We look for the biaxial strain in the (001) plane that gives Si2Ge3SnN8 (Pm) a band gap of 2.014 eV, to within 0.020 eV, using PBEsol in ABINIT 10.8.3. The only settings we can calculate are 0, +1, +2 and +3 %.

We begin with 0 %, which yields 2.177 eV. At the extreme setting tried first, the value is too high, so only one direction is open. The next run takes +2 % and returns 2.006 eV. This is within the tolerance, so the search stops here.